## Tuning the volume per atom of CoSi2 (fluorite) by share of Co replaced by Ni

Calculations with PBE in SIESTA 5.4.2 are used to find the share of Co replaced by Ni at which the volume per atom of CoSi2 (fluorite) comes to 13.035 Å³, to within 0.030 Å³. Calculations are available only at 0, 25, 50, 75 and 100 %.

The search begins at 75 %, where the result is 13.334 Å³. The value lies above the target, but with only one point the direction in which to proceed is undetermined. A run at 25 % gives 13.045 Å³. This satisfies the tolerance. The search therefore ends, having required two runs in total.